This search seeks the strain along [100] under uniaxial stress for which InAlSb2 (P-4m2) has a volume per atom of 32.10 Å³, with a tolerance of 0.01 Å³. Each run is a PBE+D3(BJ) calculation performed in CP2K. Calculations are available only at the following settings: -1, -0.5, 0, +0.5 and +1 %.

The first run, at 0 %, gives 32.18 Å³. So far the value is too high. It is known that stretching a crystal usually gives it more volume. The search therefore moves to −1 %, and the result is 32.02 Å³. According to a linear estimate based on the last two runs, the target should be met at about −0.50 %. At −0.5 %, the nearest setting that can be used, the result is 32.10 Å³. The target of 32.10 Å³ is thereby met within the tolerance, and the search stops here.